## Finding a specified minimum direct gap among crystals that contain caesium

Among 14 crystals that contain caesium, we seek one whose minimum direct gap equals 5.1 eV within 0.2 eV. The minimum direct gap is computed with HSE06@PBE in GPAW, for a single candidate per run. Structural relaxation was done beforehand, with PBEsol. Each candidate is listed below with its mean atomic mass, which is known in advance.

```
candidate            mean atomic mass (u)
Cs2SiI3Cl3 (R3m)                    86.77
Cs2ZnS2O6 (R-3m)                    44.66
CsKIBr (P4mm)                       94.70
CsY2AsC (P4mm)                      79.53
CsRbAu2O4 (Amm2)                    84.54
Cs3TaNb2O9 (P4mm)                   60.63
Cs2LiYCl6 (Fm-3m)                   57.44
CsAgF2 (P4/mmm)                     69.69
Cs3RbI3Cl (R-3m)                   112.54
CsPbI3 (Pnma)                      144.16
Cs2Pb2I3Cl3 (P-4m2)                116.73
CsGaF4 (I-4m2)                      46.44
CsRbSr2I6 (P4/mmm)                 115.50
CsN3 (P4/mmm)                       43.73
```

Previous results for crystals that contain caesium suggest a rule we can use here: a higher mean atomic mass mostly comes with a smaller minimum direct gap. We pick candidates accordingly.

Run 1: Cs2SiI3Cl3, which gives 1.9 eV.

Since we are below the target, we move to a lower mean atomic mass. CsN3, at 43.73 u, gives 5.1 eV.

This value matches the target of 5.1 eV, so the crystal is the one sought, and we stop here.